# Finding the pressure that gives Lu (hcp) the wanted density of states near the Fermi level

Goal: find the pressure at which the density of states near the Fermi level of Lu (hcp) is 1.609 states/eV per atom, give or take 0.009 states/eV per atom. The calculations are done with PBE in VASP. The available settings are 0, 2, 4 and 8 GPa, and no others can be run.

The first run, at 0 GPa, gives 1.729 states/eV per atom. With the first run at one end of the range and its value too high, the remaining choices all lie on one side. Running 4 GPa gives 1.607 states/eV per atom. That lands within the tolerance, so we are done after two runs. For reference, interpolation between the runs gives about 3.93 GPa for exactly 1.609 states/eV per atom.